The aim was a lattice parameter a of 12.9717 Å for InCuI4 (C2/m), to within 0.0500 Å, by adjusting the pressure. The calculations used LDA in CP2K 2026.2. It should be said that the calculations are restricted to 0, 2, 4 and 8 GPa.

At 0 GPa, the calculation gives 13.5192 Å.

Because pressure usually shortens the lattice parameters, and the current value is too high, the appropriate next step is 2 GPa. The run there gives 12.9978 Å.

This meets the target within the tolerance. The search is complete after two runs.